**Minimum direct gap as a selection criterion for crystals that contain phosphorus**

Problem: from 13 crystals that contain phosphorus, find a crystal with a minimum direct gap of 0.4 eV (tolerance 0.1 eV). The minimum direct gap is computed with PBE+D4 in CP2K 2026.2 for one candidate at a time. Earlier calculations have already determined the volume per atom of each candidate. These values are listed here.

```
candidate      structure  volume per atom (Å³)
P3N5                Imm2                   9.2
SbPO4             P2_1/m                  13.6
AlGa2InP4          P-4m2                  21.5
LuPO4             P6_222                  13.8
GaInP2             P-4m2                  22.8
K2NaGaP2            Ibam                  25.3
NaCaIn3P4          P-43m                  26.4
GaBPN              P-6m2                  14.5
BP           zinc blende                  11.4
Al3GaInP5           Imm2                  21.3
Al3AsP2             Imm2                  21.1
Al5In2Sb5P2           Cm                  27.8
B3PN2               Amm2                  10.9
```

For crystals that contain phosphorus, earlier results suggest that a larger volume per atom usually comes with a smaller minimum direct gap, so the choice follows that trend.

The search begins with P3N5, and the result is 3.1 eV.

Since the value exceeds the target, we turn to a crystal with a larger volume per atom, Al3AsP2 (21.1 Å³). Its result is 1.6 eV.

The result is above the target. The next candidate should have a larger volume per atom, and NaCaIn3P4 (volume per atom 26.4 Å³) gives 0.6 eV.

Linear estimate from the last two results: the target should lie at a volume per atom near 27.5 Å³. The closest remaining candidate is Al5In2Sb5P2, with 27.8 Å³. Its result is 0.4 eV.

With a result this close to 0.4 eV, this crystal is the one looked for, and the search is complete.